Which of these 14 crystals that contain germanium reaches a maximum zone-centre phonon frequency without LO shift of 1063 cm⁻¹, within 20 cm⁻¹? We find out by running SevenNet-l3i5 in SevenNet 0.13.0 on one candidate after another.

Here is the mean nearest-neighbour distance for each candidate, taken from earlier calculations.

| candidate | structure | mean nearest-neighbour distance (Å) |
|---|---|---|
| Pd3PtGe2Sn2 | Pm | 2.6164 |
| WSiGe | Cm | 2.6602 |
| NiRuGe4 | R-3m | 2.4726 |
| TiCoSi3Ge | C2 | 2.5038 |
| MgHgGeSnO6 | R3 | 2.0058 |
| VGaGe | Fdd2 | 2.6076 |
| CoNi3Si3Ge | Pm | 2.2987 |
| GeTe | R3m | 2.8366 |
| Sr2CrGeO6 | P-3m1 | 2.0931 |
| NiPdGe | P6_3/mmc | 2.4984 |
| Si3Ge | P3m1 | 2.3862 |
| HfSiGeSnO8 | Imm2 | 1.8803 |
| SiGeSnO6 | P2 | 1.7011 |
| PdRu3Si2Ge2 | Pm | 2.4511 |

Earlier results give a guide for crystals that contain germanium: when the mean nearest-neighbour distance is larger, the maximum zone-centre phonon frequency without LO shift is mostly lower. We begin with Sr2CrGeO6, which gives 619 cm⁻¹. That is too low, so next we take a crystal with a smaller mean nearest-neighbour distance: SiGeSnO6, whose mean nearest-neighbour distance is 1.7011 Å. It gives 1060 cm⁻¹. So this is the crystal we wanted, and the search ends here.